**Biaxial strain in the (001) plane needed for the target volume per atom of Ge3SnSe4 (Pm)**

This report tracks a search for the biaxial strain in the (001) plane that brings the volume per atom of Ge3SnSe4 (Pm) to 24.699 Å³ within 0.040 Å³, using rev-vdW-DF2 in VASP. At present, runs can be done only at -0.75, 0, +0.75 and +1.5 %.

The first run, at -0.75 %, gives 24.121 Å³. The value so far is too low. Since stretching a crystal usually gives it more volume, the next run used 0 %, which gave 24.415 Å³. A straight line through the last two results meets the target at about +0.72 %, so we run at the nearest available setting, +0.75 %, and get 24.704 Å³. That lies within tolerance of the target of 24.699 Å³. The search ends after three runs.